There are 11 crystals with the half-Heusler structure that contain silicon to choose from. We look for one with a Young's modulus of 84 GPa, within 5 GPa. The Young's modulus is calculated with PET-OMAD-S in UPET 0.3.1, one candidate at a time. Previous calculations provide the volume per atom for all candidates. They are listed in the following table.

```
candidate  volume per atom (Å³)
VCoSi                      12.9
HfNiSi                     15.7
LiInSi                     19.9
RuMoSi                     15.8
ZrPdSi                     18.3
VRuSi                      15.0
TiNiSi                     14.0
ZrPtSi                     18.7
PtIrSi                     14.7
PdPtSi                     15.1
HfPtSi                     18.4
```

Earlier results for crystals with the half-Heusler structure that contain silicon show a trend. Those with a larger volume per atom mostly have a lower Young's modulus. We use this to choose the next candidate.

1. We begin with HfPtSi, which gives 159 GPa.
2. The result is above the target. The next candidate should have a larger volume per atom. We take LiInSi, whose volume per atom is 19.9 Å³. It gives 82 GPa.

The result is close enough to the target. This crystal is the answer.